Selection of a crystal by band gap from crystals that contain zinc

The task was to identify which of 12 crystals that contain zinc has a band gap of 1.447 eV within 0.100 eV. The band gap was computed successively for individual candidates with r2SCAN in GPAW 26.7.0.

The known values of the mean atomic mass for the candidates are given in the following table.

```
candidate            mean atomic mass (u)
MgTi2ZnO6 (C2/c)                    28.14
Zn3BiAs2P (P-6m2)                   83.71
ZnBe2H6 (C222)                       9.94
MgZnGe2O4 (Cm)                      37.37
Sc3Zn2InO8 (R-3m)                   36.32
Zn4TeSeS2 (Cm)                      66.53
Zn4SeS3 (Pmm2)                      54.58
Zn2Cd2HgTe5 (Cm)                   119.42
HgZnTe2 (P-4m2)                    130.29
Mg3Zn2Se2S3 (Cm)                    45.78
Zn6P3I2Br (P31m)                    68.24
Zn2Cd3Te4Se (I-4m2)                105.74
```

Earlier results establish a tendency within crystals that contain zinc: those with a higher mean atomic mass mostly have a smaller band gap. The candidates were chosen with this in mind. For Zn4SeS3, the first candidate, the calculation yields 2.352 eV. Since the result is too high, Zn6P3I2Br, whose mean atomic mass is higher at 68.24 u, was calculated next, giving 0.925 eV. A straight line through the two most recent results meets the target at a mean atomic mass near 63.24 u. The nearest remaining candidate, Zn4TeSeS2 with 66.53 u, gives 1.478 eV. With the tolerance met, this crystal is identified as the one sought.